**Finding the right maximum gap near the Fermi level among aluminium-doped crystals**

We looked among 15 aluminium-doped crystals for one whose maximum gap near the Fermi level came to 0.85 eV, within 0.10 eV, calculating one candidate after another with PBEsol in VASP.

The distance to the site's neighbours of the candidates had been calculated before, and the values appear in the table below.

| candidate | crystal structure | defect | mean distance to neighbours (Å) |
|---|---|---|---|
| Si3Ge | Pm | Al-doped, cell of 24 atoms | 2.43 |
| ZnO | P4_2/mnm | Al-doped, cell of 32 atoms | 1.80 |
| LaNbSi2O8 | I-4m2 | Al-doped, cell of 48 atoms | 1.80 |
| K2CdSe2O6 | R-3m | Al-doped, cell of 44 atoms | 1.70 |
| ZnSnSe2 | Pm | Al-doped, cell of 32 atoms | 3.13 |
| ZnCd2Se3 | P3m1 | Al-doped, cell of 36 atoms | 2.47 |
| GeC3O8 | C2 | Al-doped, cell of 24 atoms | 1.74 |
| Sc4GaN5 | R-3m | Al-doped, cell of 40 atoms | 2.12 |
| Cd5HgS6 | Pm | Al-doped, cell of 24 atoms | 2.30 |
| ScGaIn2O6 | R3 | Al-doped, cell of 40 atoms | 1.96 |
| MgCdSeS | P3m1 | Al-doped, cell of 36 atoms | 2.39 |
| WSnO5 | Pmc2_1 | Al-doped, cell of 28 atoms | 1.93 |
| Ga5InP6 | P3m1 | Al-doped, cell of 36 atoms | 2.37 |
| Si4SnC5 | P3m1 | Al-doped, cell of 40 atoms | 2.00 |
| Mg3CdO4 | P-4m2 | Al-doped, cell of 32 atoms | 1.81 |

This rule held for aluminium-doped crystals in earlier results: those with a larger distance to the site's neighbours mostly had a smaller maximum gap near the Fermi level. It shaped the order of the search. First came Al-doped K2CdSe2O6, and its maximum gap near the Fermi level turned out to be 3.45 eV. Too high, and the search moved to a larger distance to the site's neighbours, choosing Al-doped ZnCd2Se3 (2.47 Å), which gave 0.37 eV. Joining the last two results with a straight line suggested a distance to the site's neighbours near 2.35 Å. Al-doped Ga5InP6, at 2.37 Å, was the nearest remaining choice and gave 0.89 eV. The match was close enough to 0.85 eV, and the search among the crystals ended with this one.